## Which of the crystals that contain cadmium has the wanted elastic constant C44

Target: an elastic constant C44 of 3.10 GPa, within 0.70 GPa. Candidates: 12 crystals that contain cadmium. Each is calculated in turn with SevenNet-0 in SevenNet 0.13.0. Below is the volume per atom for each candidate, as found in earlier calculations.

| candidate | volume per atom (Å³) |
|---|---|
| Na2CdFeAs2 (P-4m2) | 21.668 |
| Sc4ZnCdO8 (F-43m) | 12.871 |
| CdCu3S4 (P3m1) | 19.404 |
| MgZn2CdO4 (R3m) | 13.450 |
| Cd2AsI (P3m1) | 36.322 |
| Zn3Cd3Se2S4 (P3m1) | 24.327 |
| Cd8Te4Se3S (P3m1) | 32.602 |
| Mg2Cd3SeS4 (R3m) | 25.718 |
| Cd6SeS5 (P3m1) | 26.851 |
| Li2CdGe (Heusler) | 16.793 |
| CdSnS3 (R32) | 22.892 |
| Cd2TeSe (R3m) | 33.130 |

For crystals that contain cadmium, earlier results link a larger volume per atom to a lower elastic constant C44 in most cases, which helps pick the next candidate. MgZn2CdO4 comes first. Its elastic constant C44 is 24.21 GPa. Since the value is too high, Zn3Cd3Se2S4 is tried next for its larger volume per atom of 24.327 Å³. It gives 15.74 GPa. The result exceeds the target, so a crystal with a larger volume per atom follows. Cd8Te4Se3S, with 32.602 Å³, gives 8.94 GPa. The last result is too high. A larger volume per atom points to Cd2AsI (36.322 Å³), which gives 2.61 GPa. The result lies within the tolerance, so this is the crystal being sought.